Finding a target formation energy among crystals that contain magnesium

To find, among 15 crystals that contain magnesium, the one with a formation energy of -2.57 eV/atom, within 0.08 eV/atom, I calculated the candidates one by one using PBE in the unnamed code. The table below lists the volume per atom of each candidate, taken from earlier calculations.

| candidate | volume per atom (Å³) |
|---|---|
| Mg2Zn2Si4P3N5 (P1) | 13.857 |
| Mg3CdO4 (P3m1) | 13.314 |
| Mg4Bi2O9 (P-3c1) | 11.931 |
| MgZn2PbTe4 (P-4m2) | 34.994 |
| Mg2HfSnO6 (R3) | 11.619 |
| Mg2Zn2Si4P5N3 (P1) | 16.178 |
| Mg2Zn3CdO6 (P31m) | 12.928 |
| MgSn4Te4Se (I4mm) | 30.875 |
| MgZn2Se3 (Pmm2) | 24.662 |
| Mg4V2O9 (P-3c1) | 10.228 |
| Mg3Cd3Se5S (P3m1) | 27.689 |
| Mg3Zn4CdO8 (Pm) | 12.768 |
| MgGeSnO5 (Amm2) | 12.297 |
| MgCd4Te4S (Cm) | 33.584 |
| Mg2TaAlO6 (Fm-3m) | 11.117 |

Earlier results for crystals that contain magnesium show that those with a larger volume per atom mostly have a higher formation energy, and I used this to guide the choice. My first choice was Mg4Bi2O9, and its formation energy turned out to be -1.83 eV/atom. Since the result was above the target, I moved to Mg4V2O9, with a smaller volume per atom of 10.228 Å³, and got -2.53 eV/atom. That matches -2.57 eV/atom, so this crystal is the one the search was after.